Here we search 9 crystals that contain zirconium for a maximum zone-centre phonon frequency without LO shift of 329.9 cm⁻¹ within 10.0 cm⁻¹. We run PET-MAD-S 1.6 calculations in UPET, one candidate after the other. The following table gives the volume per atom for each candidate, as obtained in earlier calculations.

```
candidate,structure,volume per atom (Å³)
Zr3W3Sb2,R32,18.907
ZrMoS5,I4mm,35.150
Zr2P2S,P-3m1,19.691
ZrSiGe2,P3m1,25.291
ZrHfSiGe,Pmm2,18.395
Zr2NbCN2,Immm,11.975
Zr3C2,P6_3/mmc,16.040
Zr3Hf2N5,R-3m,11.959
MgZrN2,P3m1,12.706
```

For crystals that contain zirconium, earlier results give a useful rule: the volume per atom and the maximum zone-centre phonon frequency without LO shift mostly move in opposite directions, so a larger volume per atom points to a lower maximum zone-centre phonon frequency without LO shift. We let this guide the search.

Our first calculation is for Zr3Hf2N5, with a result of 505.8 cm⁻¹. Since we are above the target, we move to a larger volume per atom. The candidate is Zr2P2S (19.691 Å³), and it gives 325.6 cm⁻¹. This crystal meets the target of 329.9 cm⁻¹ within the tolerance, so it is the one we were looking for. The search took two runs.